**Finding the pressure that gives NbAu2 (P6/mmm) a chosen lattice parameter a**

We ask at which pressure the lattice parameter a of NbAu2 (P6/mmm) reaches 4.5635 Å within 0.0040 Å, and answer this with MS-PBEl calculations in VASP. We compute this quantity only at 0, 4, 8 and 12 GPa.

At 0 GPa, the calculation yields 4.6197 Å. The value so far is too high. Since pressure usually shortens the lattice parameters, the next run uses 4 GPa, which gives 4.5912 Å. A linear estimate from the last two runs puts the target near 7.9 GPa, so we run at 8 GPa, the closest available setting, and obtain 4.5650 Å. This result lies within the tolerance, and the search ends.